This search looks for the pressure that brings the lattice parameter c of AlGaO3 (R-3) to 13.356 Å within 0.005 Å. All runs use PET-OMat-S in UPET. The available settings were limited to 0, 1.5, 3 and 4.5 GPa.

The first run, at 0 GPa, gives 13.392 Å. The value so far is too high. Since pressure usually shortens the lattice parameters, the next setting is 1.5 GPa, which gives 13.355 Å. With this value inside the tolerance, the search stops after two runs.